## Electron affinity among films with (010) faces

For 11 films with (010) faces, the electron affinity is not yet known. The crystal that reaches 2.3 eV, within 0.1 eV, is located by calculating the candidates successively with WC in SIESTA. These calculations start from structures that had been relaxed with PBEsol. The table below gives, for each candidate, the band gap obtained in earlier calculations.

| candidate | crystal structure | film | band gap (eV) |
|---|---|---|---|
| ZnSb(010) | Pbca | 11.5 Å | 0.414 |
| Ti2N2O(010) | Cmc2_1 | 6.0 Å | 2.260 |
| Ga2Se3(010) | – | 12 Å, Se at the surface | 1.298 |
| TiPdSi2(010) | Pmc2_1 | 4.8 Å | 0.191 |
| LaYO3(010) | P2_1/m | 5.6 Å | 3.043 |
| ZnCdHgTe3(010) | Imm2 | 4.5 Å | 1.971 |
| LaLuY2O6(010) | – | 8 Å, Lu at the surface | 2.916 |
| AlHO2(010) | Pnma | 5.7 Å | 4.462 |
| ZnHg3Te2Se2(010) | Cm | 10.9 Å | 0.868 |
| La2ScInO6(010) | P2_1/c | 8.8 Å | 2.851 |
| Ga4Se5S(010) | – | 12 Å, S at the surface | 1.308 |

The choice follows a trend seen in earlier results for films with (010) faces, in which a larger band gap mostly goes with a smaller electron affinity.

For Ga2Se3(010), the first candidate, the calculation yields 3.9 eV.

A larger band gap is called for, as the last value was too high. For LaYO3(010), with a band gap of 3.043 eV, the calculation gives 0.6 eV.

A straight line through the last two results places the target at a band gap of about 2.144 eV. Of the remaining candidates, Ti2N2O(010) comes nearest (2.260 eV), and it gives 2.3 eV.

Its value lies within the tolerance, and this crystal is accordingly the one that was sought. The search required three runs.